Which of 12 crystals of three elements has a Fermi velocity of 3.72 ×10⁵ m/s, within 0.10 ×10⁵ m/s? We calculate the Fermi velocity for one candidate at a time, with LDA in FLEUR. The crystal structures were relaxed beforehand with another method, PBE+D3(BJ).

Each candidate's mean atomic mass is already available:

| candidate | structure | mean atomic mass (u) |
|---|---|---|
| VGaGe2 | R3m | 66 |
| AlAuO2 | P4/mmm | 64 |
| HfTeSe | P3m1 | 128 |
| ZrTiBr2 | P3m1 | 75 |
| CdSiN2 | P-6m2 | 42 |
| ZrTeSe | P3m1 | 99 |
| TaPF | P3m1 | 77 |
| TiTeSe | P3m1 | 85 |
| HgSiSb2 | R3m | 118 |
| HfSbCl | P3m1 | 112 |
| NbTeSe | R3m | 100 |
| AlCuO2 | P4/mmm | 31 |

Earlier results for crystals of three elements show that those with a higher mean atomic mass mostly have a higher Fermi velocity. We use this to guide the choice.

Candidate one is ZrTeSe, and its Fermi velocity is 4.26 ×10⁵ m/s. Too high. We pick a crystal with a lower mean atomic mass, TiTeSe (85 u), and get 3.81 ×10⁵ m/s. So this is the crystal we wanted, found after two runs.